For PHF2 (P2_12_12_1), I searched for the biaxial strain in the (001) plane that gives a band gap of 2.87 eV within 0.01 eV, using calculations with LDA in CP2K 2026.2. The crystal structures used here had already been relaxed with r2SCAN+D3(BJ). Runs were possible only at -2, -1, 0, +1 and +2 %, so I had to choose from these values.

For a starting point I chose 0 %. This gave 2.92 eV.
Since the result was too high and a single run did not show the direction, I ran a second calculation at -1 %, which gave 2.86 eV.
The result is within the tolerance, which ended the search after two runs.